**Matching a target in-plane stress in Mg2Zn3CdSe6 (P3m1) by varying the biaxial strain in the (11-20) plane**

We want to find the biaxial strain in the (11-20) plane at which Mg2Zn3CdSe6 (P3m1) has an in-plane stress of -0.38 GPa, allowing a tolerance of 0.05 GPa. The calculations use CHGNet 0.3.0+D3(BJ) in the chgnet package. We were able to run the calculations at -1, -0.5, +0.5 and +1 %, and at no other settings.

A first calculation at +0.5 % gives a value of 0.28 GPa. With the value too high, the choice of the next setting follows from the fact that more stretching needs more tensile stress. Accordingly, -0.5 % is tried next, and it yields -0.22 GPa. A straight line through the last two runs reaches the target at about -0.82 %. The nearest available setting is -1 %, which gives -0.38 GPa. The search is therefore complete after three runs.

All runs discussed so far are summarized in the following table, listed in the sequence in which they were carried out.

| strain (%) | in-plane stress (GPa) |
|---|---|
| 0.5 | 0.28 |
| -0.5 | -0.22 |
| -1 | -0.38 |